Which of 13 crystals that contain molybdenum has a formation energy of -0.41 eV/atom, within 0.02 eV/atom? The formation energy is calculated for one candidate at a time, with PBE+D3(BJ) in the unnamed code. The table below shows the mean nearest-neighbour distance for each candidate. The values come from earlier calculations.

| candidate | mean nearest-neighbour distance (Å) |
|---|---|
| Mo2TeSeS2 (R3m) | 2.481 |
| WMo3S8 (P-6m2) | 2.402 |
| NbMoSe2S2 (P3m1) | 2.476 |
| WMoTe2Se2 (P-6m2) | 2.629 |
| TaWMo2S8 (Imm2) | 2.412 |
| WMoS4 (P-3m1) | 2.404 |
| WMo2Te3Se3 (Cm) | 2.595 |
| Mo2TeSe3 (P-3m1) | 2.561 |
| NbMoSe4 (Pmmn) | 2.546 |
| MoTeS (R3m) | 2.516 |
| NbReMoS6 (Cm) | 2.399 |
| MoN (P6_3/mmc) | 2.150 |
| Mo4Se7S (Pm) | 2.494 |

Among crystals that contain molybdenum, a larger mean nearest-neighbour distance mostly goes with a higher formation energy. This follows from earlier results and guides the search.

The search begins with NbMoSe4. Its formation energy is -0.76 eV/atom. The value falls short of the target. WMoTe2Se2, whose mean nearest-neighbour distance is larger at 2.629 Å, is calculated next. It gives -0.35 eV/atom. Joining the last two results by a straight line points to a mean nearest-neighbour distance near 2.617 Å. WMo2Te3Se3 is nearest among those left, with 2.595 Å, and gives -0.40 eV/atom. This crystal is the one we looked for. The search ends here.